# Matching a target electron affinity among single layers

Using revTPSS in VASP, we calculate the electron affinity of 16 single layers one after another until one reaches 4.74 eV within 0.08 eV. The structures come from a prior relaxation with PBE+D3(BJ).

Earlier calculations provide the band gap for every candidate, as the following table shows.

| candidate | band gap (eV) |
|---|---|
| HfSe2 | 0.559 |
| MoSe2 | 1.563 |
| PtO2 | 1.876 |
| WMoS4 | 1.807 |
| MnBi2Te4 | 0.806 |
| BiClO | 2.830 |
| WSe2 | 1.681 |
| Ga3In3Te2Se4 | 1.601 |
| SnS2 | 1.673 |
| SnO | 2.545 |
| ZrSnS4 | 0.349 |
| GeSn2Se6 | 0.430 |
| Bi2Sb2Te3S3 | 0.778 |
| ZrHfS4 | 1.146 |
| Zr2Se3S | 0.475 |
| InSe | 1.801 |

Among single layers, a larger band gap mostly goes with a smaller electron affinity in earlier results. We use this trend to choose the next candidate. The first candidate, MoSe2, gives 3.82 eV. This is too low, so we turn to a crystal with a smaller band gap: MnBi2Te4, with 0.806 eV, gives 3.98 eV. Being below the target, this points to a crystal with a smaller band gap, and ZrSnS4, at 0.349 eV, yields 6.25 eV. A linear estimate from the last two points suggests a band gap near 0.653 eV. The closest remaining candidate is HfSe2, at 0.559 eV, giving 5.02 eV. To bring the value down, we select Bi2Sb2Te3S3, whose band gap of 0.778 eV is larger, and obtain 4.70 eV. This crystal is the one sought, and the search ends.